**The share of Ge replaced by Si at which AlMoGe (P3_212) reaches a chosen volume per atom**

The question was at which share of Ge replaced by Si the volume per atom of AlMoGe (P3_212) comes to 14.93 Å³, within 0.04 Å³. I answered it by calculations with r2SCAN in VASP. Runs are possible only at the following settings: 0, 33.3, 66.7 and 100 %.

The calculation at 100 %, the first of the series, gave 14.17 Å³. 33.3 % was tried next, because the first run, made at the end of the range of settings, gave a value that was too low and left candidates on one side only. It gave 14.67 Å³. The direction was right, though the step was too small. A run further on, at 0 %, gave 14.92 Å³. With this result the target is met within the tolerance, after three runs.